# Screening crystals of three elements by maximum zone-centre phonon frequency without LO shift

The maximum zone-centre phonon frequency without LO shift should be 124 cm⁻¹, within 20 cm⁻¹. Candidates: 14 crystals of three elements, calculated in turn with SevenNet-0 in SevenNet.

Known mean atomic mass of each candidate:

```json
[
  {"candidate": "GaCo3Cu4 (P3m1)", "mean atomic mass (u)": 62.59},
  {"candidate": "HfSnO3 (cubic perovskite)", "mean atomic mass (u)": 69.04},
  {"candidate": "Nb5MoN6 (Cmmm)", "mean atomic mass (u)": 53.71},
  {"candidate": "PbZrO3 (Amm2)", "mean atomic mass (u)": 69.28},
  {"candidate": "ZrNiSn (P-62m)", "mean atomic mass (u)": 89.54},
  {"candidate": "TiTaAl4 (Imma)", "mean atomic mass (u)": 56.12},
  {"candidate": "LaGdO3 (P3m1)", "mean atomic mass (u)": 68.83},
  {"candidate": "TiSiO4 (C222_1)", "mean atomic mass (u)": 23.32},
  {"candidate": "HfPbO3 (cubic perovskite)", "mean atomic mass (u)": 86.74},
  {"candidate": "Sc6GaN7 (C2/m)", "mean atomic mass (u)": 31.25},
  {"candidate": "In2Ni3Ag (I4mm)", "mean atomic mass (u)": 85.60},
  {"candidate": "Ti2NbN3 (P-3m1)", "mean atomic mass (u)": 38.44},
  {"candidate": "YPtBi (half-Heusler)", "mean atomic mass (u)": 164.32},
  {"candidate": "GaIn2N3 (Imm2)", "mean atomic mass (u)": 56.90}
]
```

For crystals of three elements, earlier results link mean atomic mass and maximum zone-centre phonon frequency without LO shift: where the mean atomic mass is higher, the maximum zone-centre phonon frequency without LO shift is mostly lower. This sets the order of the search.

The search starts at Nb5MoN6, which gives a maximum zone-centre phonon frequency without LO shift of 723 cm⁻¹. The result is too high. Moving to a higher mean atomic mass, ZrNiSn at 89.54 u gives 195 cm⁻¹. Too high, so a crystal with a higher mean atomic mass is next: YPtBi (mean atomic mass 164.32 u). It gives 134 cm⁻¹. The result is close enough to 124 cm⁻¹, and the search ends with this crystal.